A screen of crystals that contain aluminium by electronic permittivity

Which of 12 crystals that contain aluminium has an electronic permittivity of 7.9, within 0.2? The electronic permittivity is calculated for one candidate at a time. The calculations use r2SCAN in the unnamed code.

For each candidate, the band gap has already been calculated. The values are collected below.

```
candidate	band gap (eV)
ScAlGa2N4 (P-42m)	3.00
AlCuS2 (R-3m)	1.79
BeAl2SiP4 (I-42m)	1.63
YAl2InO6 (Cm)	3.37
Sc3AlGaN5 (Imm2)	1.23
AlGa3Te2S4 (Cm)	2.43
GaAlN2 (Pmc2_1)	3.57
AlAgS2 (I-42d)	2.51
Al5Sb4As (I-4)	1.54
MgZnAlCuTe4 (I-4)	1.85
Al2Ga4As3P3 (C2)	1.73
NbAlO4 (C2/m)	4.04
```

For crystals that contain aluminium, earlier results link two properties. When the band gap is larger, the electronic permittivity is mostly lower. The search follows this trend. First comes Al5Sb4As. Its result is 9.9. The result is above the target. A crystal with a larger band gap is needed. AlGa3Te2S4 has a band gap of 2.43 eV, and it gives 5.7. Draw a straight line through the last two results. It reaches the target near a band gap of 1.96 eV. The closest remaining candidate is MgZnAlCuTe4, with 1.85 eV. Its result is 7.3. The last two results define a straight line. That line meets the target at a band gap near 1.63 eV. So BeAl2SiP4 is next, at 1.63 eV. It yields 8.0. That is close enough to 7.9. So this crystal is the answer. It took four runs.